Search among 12 crystals of four elements for a minimum direct gap of 2.41 eV, tolerance 0.09 eV. Each candidate run separately with PBE in the unnamed plane-wave code.

Each candidate already has a calculated formation energy. The values are below.

| candidate | structure | formation energy (eV/atom) |
|---|---|---|
| HfTiPb2O6 | I4mm | -2.390 |
| La2YAlO6 | P4/mmm | -3.056 |
| Ti2SnPb3O9 | P4mm | -1.988 |
| Sr2ZrSnO6 | P4/mmm | -2.706 |
| Li2TaSbO6 | R-3 | -2.154 |
| Al2Ga3InN6 | P3m1 | -0.600 |
| Zn2SiSnO6 | R3 | -1.759 |
| Sr2ZrTiO6 | P4mm | -3.175 |
| Zn2Cd2Te3Se | R3m | -0.491 |
| K4GeCS6 | P-62m | -0.720 |
| Zr2HfGeS8 | Pmm2 | -1.111 |
| YSc4GaN6 | C2 | -1.467 |

For crystals of four elements, a higher formation energy mostly goes with a smaller minimum direct gap. That is from earlier results. We use it to pick the next candidate.

1. Zr2HfGeS8 first. Result: 0.20 eV.
2. This is below the target, so a crystal with a lower formation energy is next: Sr2ZrTiO6, with -3.175 eV/atom. It gives 2.36 eV.

This is the crystal we were looking for. The search ends.